The question is at which strain along [010] under uniaxial stress the volume per atom of MgZn6O7 (C2/m) reaches 9.88 Å³, within 0.01 Å³. Calculations with MACE-MPA-0+D3(BJ) in MACE answer it. We can run calculations at the following settings only: -2.4, -1.2, 0, +1.2 and +2.4 %.

We begin with a run at +2.4 %. This gives 9.97 Å³.

At this point the value is too high. The relevant fact is that stretching a crystal usually gives it more volume. This points to +1.2 % as the next setting. The run gives 9.92 Å³.

A straight line through the two latest runs suggests about +0.2 %. The run is made at 0 %, the closest available setting. It gives 9.88 Å³.

This is within the tolerance of the target. The search stops here.